Searching crystals that contain hydrogen for a target minimum direct gap

Target: a minimum direct gap of 3.3 eV, within 0.1 eV. Candidates: 9 crystals that contain hydrogen. Method: PBE+D3(BJ) in Quantum ESPRESSO, one candidate per run. From earlier calculations, the candidates have the following formation energies:

<table>
<tr><th>candidate</th><th>structure</th><th>formation energy (eV/atom)</th></tr>
<tr><td>NaHS</td><td>R3m</td><td>-0.786</td></tr>
<tr><td>KBH8O7</td><td>P-1</td><td>-1.264</td></tr>
<tr><td>Li5PH2</td><td>P4/mmm</td><td>-0.503</td></tr>
<tr><td>Ga3P3H2</td><td>R3m</td><td>-0.212</td></tr>
<tr><td>H3OF</td><td>Pnma</td><td>-1.363</td></tr>
<tr><td>AuBiH4O4</td><td>P2/m</td><td>-0.835</td></tr>
<tr><td>LiH2N</td><td>Pccn</td><td>-0.554</td></tr>
<tr><td>RbBH8O7</td><td>P-1</td><td>-1.263</td></tr>
<tr><td>LiH2N</td><td>P4_2/ncm</td><td>-0.551</td></tr>
</table>

Earlier results for crystals that contain hydrogen show that a higher formation energy mostly goes with a smaller minimum direct gap. This guides the choice.

1. First calculated is Ga3P3H2: 1.5 eV.
2. Too low, so the search moves to a lower formation energy and takes LiH2N (Pccn) (-0.554 eV/atom), which yields 3.3 eV.

With this result, the crystal sought is found after two runs.